Crystals of space group Amm2 screened for a target Debye temperature

We search 14 crystals of space group Amm2 for one whose Debye temperature equals 270 K within 20 K. Each candidate requires a calculation with PET-OMat-S, carried out in UPET 0.3.1.

The table below lists the volume per atom of every candidate, taken from earlier calculations.

```
candidate	volume per atom (Å³)
Fe8Te6SeS	22.135
Al4PN3	12.868
ScInN2	12.308
CoPd5Ge3	14.874
Th2FeReB8	10.830
Al4SbAs3	25.160
MgZnCd2O4	14.513
Mn3Ni3Ge2	11.816
Cd3CoSe3S	26.602
NiCu2Ag3Sn2	16.750
Zr2VW3Si3	16.068
Co5RuW2	12.057
Ti2TaNi2PdGe3	14.748
Co3Pd2RuSi3	12.509
```

The choice is guided by earlier results for crystals of space group Amm2, which show that those with a larger volume per atom mostly have a lower Debye temperature.

We begin with Th2FeReB8, which gives 603 K. The result exceeds the target. The next candidate therefore has a larger volume per atom: Fe8Te6SeS (22.135 Å³), which gives 201 K. Too low. We move to a smaller volume per atom and take NiCu2Ag3Sn2, whose volume per atom is 16.750 Å³. The result is 211 K. Since the value lies below the target, CoPd5Ge3 follows, with its smaller volume per atom of 14.874 Å³. It yields 273 K. Since this is within the tolerance, this crystal is the one that was looked for.